**Selecting from crystals of two elements by transverse speed of sound**

Among 9 crystals of two elements, one with a transverse speed of sound of 3.41 km/s, within 0.06 km/s, is sought. The transverse speed of sound is obtained with PET-OMAD-S in UPET, one candidate per run.

The following values of the mean nearest-neighbour distance come from earlier calculations on the candidates.

| candidate | structure | mean nearest-neighbour distance (Å) |
|---|---|---|
| Si9C | Cm | 2.17 |
| K2O | antifluorite | 2.74 |
| Si2Sn | Cm | 2.43 |
| HfS2 | P2_1/c | 2.52 |
| SiGe | P-3m1 | 2.39 |
| YIn | CsCl type | 3.21 |
| LuTl3 | Cu3Au type | 3.30 |
| Ag3Pt | P6_3/mmc | 2.82 |
| YMg | CsCl type | 3.25 |

The candidates are crystals of two elements. For such crystals of two elements, earlier results link a larger mean nearest-neighbour distance with a lower transverse speed of sound in most cases. The choice relies on this link.

LuTl3 is calculated first and gives 0.85 km/s. The value falls short of the target, so the search moves to a smaller mean nearest-neighbour distance. SiGe, at 2.39 Å, gives 3.44 km/s. The calculation for SiGe gives 3.44 km/s, which meets the target of 3.41 km/s after two runs.